The aim is to find, among 12 crystals that contain tellurium, a crystal whose effective hole mass is 0.162 mₑ within 0.010 mₑ. We use PBEsol in VASP 6.6.1 and calculate one candidate at a time. Here are the minimum direct gaps of the candidates, from calculations done before.

| candidate | minimum direct gap (eV) |
|---|---|
| MgCdHgTe3 (Imm2) | 0.586 |
| CaLuScTe2Se2 (P2/m) | 0.443 |
| MgZnBeTe3 (P3m1) | 1.770 |
| YAgTeS (R3m) | 1.564 |
| Be5CdTe6 (P31m) | 2.301 |
| Zn7HgTe8 (Pm) | 0.787 |
| Zn5Te3Se2 (Cm) | 1.020 |
| Mg4Te3Se (P3m1) | 1.933 |
| MgAg2SiTe4 (I-4) | 0.825 |
| CaYScTe2Se2 (P2/m) | 0.496 |
| K2TeBr6 (Fm-3m) | 2.097 |
| Al2Te3 (I4_1md) | 1.836 |

Among crystals that contain tellurium, a larger minimum direct gap has in earlier results mostly gone with a larger effective hole mass, and we use this to pick the next candidate. The first candidate is Al2Te3, and its effective hole mass comes out as 0.372 mₑ. Since the value is too high, we move to MgZnBeTe3, which has a smaller minimum direct gap (1.770 eV). The result is 0.315 mₑ. We need a lower value, so we choose YAgTeS with its smaller minimum direct gap of 1.564 eV. It gives 0.234 mₑ. Too high, so we pick a smaller minimum direct gap. For Zn5Te3Se2, with 1.020 eV, we get 0.194 mₑ. From the last two results, a linear estimate suggests a minimum direct gap of about 0.585 eV. We take MgCdHgTe3, the nearest remaining crystal at 0.586 eV, and get 0.164 mₑ. So this is the crystal that matches the target of 0.162 mₑ, and the search ends.